This section describes a search for the biaxial strain in the (0001) plane that brings the strain normal to the plane of Al2SbAs (R3m) to 0.9 %, within 0.1 %. All runs use PET-OMat-S+D3(BJ) in UPET 0.3.1. Runs can be carried out at -1.6, -0.8, +0.8 and +1.6 % only.

An initial calculation at +0.8 % yields -0.4 %. At this stage the result is too low. It is known that a crystal that is stretched in a plane usually gets thinner across it. The search therefore moves to -0.8 %, where the calculated value is 0.5 %. Fitting a straight line to the two most recent runs gives an estimate of about -1.51 %. The nearest setting that can be used is -1.6 %, where the result is 0.9 %. The result matches the target within the tolerance, and the workflow stops after three runs.